Screening films that contain oxygen for a chosen ionisation energy

Target: an ionisation energy of 8.4 eV (tolerance 0.1 eV) among 9 films that contain oxygen. I run PBEsol+D3(BJ) in VASP 6.6.1 on one candidate after another. Structure relaxation was done earlier, with PBEsol. The band gap of every candidate is known from earlier calculations. I list them here.

| candidate | crystal structure | film | band gap (eV) |
|---|---|---|---|
| Cu2O(111) | Pn-3m | 7.3 Å | 0.60 |
| SnO2(0001) | P3_121 | 12.5 Å | 1.51 |
| Bi2TeO2(101) | – | 8 Å, Bi at the surface | 0.95 |
| SiO2(110) | C222_1 | 4.4 Å | 5.45 |
| Mg3Zn2O5(001) | Immm | 22.5 Å | 1.35 |
| InCu3O2(0001) | R-3m | 13.0 Å | 0.28 |
| Ga2O3(100) | C2/m | 17.9 Å | 2.18 |
| Ba2SnPbO6(100) | – | 9 Å, O at the surface | 0.48 |
| LaBiTeO2(101) | – | 8 Å, La at the surface | 1.20 |

For films that contain oxygen, earlier results suggest that the ionisation energy is mostly higher where the band gap is larger. I pick candidates on that basis.

I start with LaBiTeO2(101): 2.4 eV.

Below target, so I go to Ga2O3(100), with a larger band gap of 2.18 eV, and get 7.1 eV.

Too low, so next a crystal with a larger band gap: SiO2(110), at 5.45 eV. It gives 8.4 eV.

This is the crystal I was looking for, and the search ends after three runs.